At which share of Nd replaced by La does the lattice parameter a of Nd2Zr2O7 (Fd-3m) reach 10.74 Å, within 0.01 Å? This is determined here through PBEsol calculations in VASP. The admissible settings are limited to 0, 25, 50, 75 and 100 %.

At 25 %, the initial calculation yields 10.63 Å. The first value lies below the target. To determine which way to proceed, a second calculation is made at 50 %, giving 10.67 Å. The straight line through the previous two results meets the target at about 94 %. Taking the nearest available setting, 100 %, the value obtained is 10.74 Å. This lies within the tolerance, and the search ends here.